We search for the share of Zn replaced by Mg that brings the band gap of BaZnBO3F (P-6) to 3.964 eV within 0.030 eV, using vdW-DF-cx in SIESTA 5.4.2. We take the crystal structures as relaxed with PBE and do not relax them again. Runs are available at 0, 33.3, 66.7 and 100 % and at no other setting.

The search begins at 66.7 %, which gives 4.056 eV.
Too high so far. Lacking a direction from a single run, we calculate at 0 % and obtain 3.765 eV.
The last two runs define a straight line that hits the target at about 46 %. We calculate at the nearest available setting, 33.3 %, which gives 3.897 eV.
Settings 33.3 % and 66.7 % are neighbours, and their results enclose the target of 3.964 eV. Neither result lies within the tolerance, so the search stops without a match. The nearest result belongs to 33.3 % (3.897 eV), and a straight line between the two reaches 3.964 eV at roughly 47 %.

The table that follows summarizes the runs above, ordered as we make them.

| share replaced (%) | band gap (eV) |
|---|---|
| 66.7 | 4.056 |
| 0 | 3.765 |
| 33.3 | 3.897 |